The aim is to find the pressure that brings the density of ZnCdSi (P-6m2) to 6.30 g/cm³ within 0.05 g/cm³, using PBE calculations performed in GPAW. The available runs are restricted to the settings 0, 4, 8 and 12 GPa.

At 0 GPa, the first run yields 5.86 g/cm³. As the current value is too low and pressure raises the density, the search moves to 8 GPa. The result there is 6.58 g/cm³. Drawing a straight line through the two most recent results gives about 4.9 GPa for the target. The run at 4 GPa, the nearest available setting, gives 6.27 g/cm³. This lies within the tolerance, and the search is complete after three runs.